Here, 15 crystals of space group P3m1 are candidates for an effective electron mass of 0.723 mₑ, with a tolerance of 0.030 mₑ. Their effective electron masses are calculated singly with PBE, run in GPAW 26.7.0, until one fits.

The table below lists the candidates together with their minimum direct gap, as obtained in earlier calculations.

| candidate | minimum direct gap (eV) |
|---|---|
| Zn5PbSe3S3 | 1.293 |
| Mg2ZnAsP | 0.966 |
| Ga3AlAs4 | 0.406 |
| MgZnBeTe3 | 1.744 |
| MgZn2CdS4 | 1.591 |
| Na3Li3Sb2 | 0.927 |
| Zn3CdTe4 | 0.801 |
| KLiS2 | 1.179 |
| Na2CuBr2Cl | 1.376 |
| YGaP2 | 0.980 |
| AlB3N4 | 4.892 |
| RbLiS2 | 1.183 |
| YAgSe2 | 1.012 |
| NaLiS2 | 1.034 |
| B4Sb2AsP | 0.612 |

Among crystals of space group P3m1, previous calculations indicate that a larger minimum direct gap usually goes with a larger effective electron mass. This trend informs which candidate to examine next.

Beginning with Na3Li3Sb2, the effective electron mass is found to be 0.122 mₑ. The result falls short of the target, and the search turns to a larger minimum direct gap. The choice is AlB3N4, at 4.892 eV, which yields 0.740 mₑ. With this value close to 0.723 mₑ, the search has found its crystal after two runs.